This search looks for a crystal with a minimum direct gap of 5.6 eV, within 0.2 eV, among 13 crystals of space group C2 that contain oxygen. Each candidate is calculated separately with PBE as implemented in VASP. Structural relaxation preceded the calculations and was carried out with PBEsol.

The candidates and their known mean atomic mass are listed below.

\begin{tabular}{lr}
\hline
candidate & mean atomic mass (u) \\
\hline
Si6GeSnO16 & 26 \\
Cu5Au3O4 & 81 \\
Si2GeSnO8 & 31 \\
Tl3Cu5O4 & 83 \\
Cs2Ag2SiGeO6 & 57 \\
SiO2 & 20 \\
SiGe3O8 & 31 \\
ZrSi2O6 & 27 \\
K2Ag2SiGeO6 & 41 \\
LaYTa2O8 & 60 \\
Sn3CO8 & 41 \\
Si2GeO6 & 25 \\
Si2GePbO8 & 39 \\
\hline
\end{tabular}

Earlier results for crystals of space group C2 that contain oxygen show that those with a higher mean atomic mass mostly have a smaller minimum direct gap. This guides the choice of candidates.

For the first candidate, Tl3Cu5O4, the minimum direct gap comes out as 0.9 eV. Since the value falls short of the target, the search moves to a lower mean atomic mass and takes ZrSi2O6 (27 u). Its result is 5.5 eV. This meets the target: ZrSi2O6 gives 5.5 eV, after two runs.